This search asks which share of S replaced by P gives Bi2S2O (P4/nmm) a lattice parameter a of 3.9254 Å, to within 0.0010 Å. Each step is an r2SCAN+D3(BJ) calculation in the unnamed plane-wave code. Each candidate setting must come from this list: 0, 5, 12.5 and 25 %.

Starting at 25 %, we get 3.9231 Å. The search starts at an extreme setting, and the value there is too low. That leaves only one direction to go. Setting 12.5 % comes next and yields 3.9282 Å. The target of 3.9254 Å lies between the results for 12.5 % and 25 %, two neighbouring settings, yet neither result falls within the tolerance. The closer one is 25 %, with 3.9231 Å. A straight line between the two results reaches the target at about 19.4 %.